Finding the share of Ti replaced by Ta that gives Ti2ZnSi (Pmmm) a chosen lattice parameter c

We want to find the share of Ti replaced by Ta at which Ti2ZnSi (Pmmm) has a lattice parameter c of 5.572 Å, give or take 0.008 Å. The runs use PBEsol in GPAW 26.7.0. Keep in mind that calculations can be run only at 0, 25, 50, 75 and 100 %, so the answer has to be one of these settings.

A first run at 25 % yields 5.494 Å. Since the result is too low and the direction is not yet known, a second run follows at 0 %, giving 5.461 Å. The last two points, joined by a straight line, suggest about 84 %. We take the nearest available setting, 75 %, which gives 5.574 Å. The result lies within the tolerance, which completes the search after three runs.